The volume per atom of CdPd2Pt (C2/m) as a function of the biaxial strain in the (100) plane

The question is at which biaxial strain in the (100) plane the volume per atom of CdPd2Pt (C2/m) reaches 16.141 Å³, within 0.020 Å³. Calculations with PET-MAD-S 1.6 in UPET provide the answer. Calculations are available only at 0, +0.75, +1.5 and +2.25 %, so the search is confined to these settings.

The search begins at 0 %, where the value is 16.010 Å³.

Because stretching a crystal usually gives it more volume, a result that is too low points to the side of the range where +0.75 % lies, and the run at that setting gave 16.141 Å³. This is close enough to the target of 16.141 Å³, and the search ended after two runs.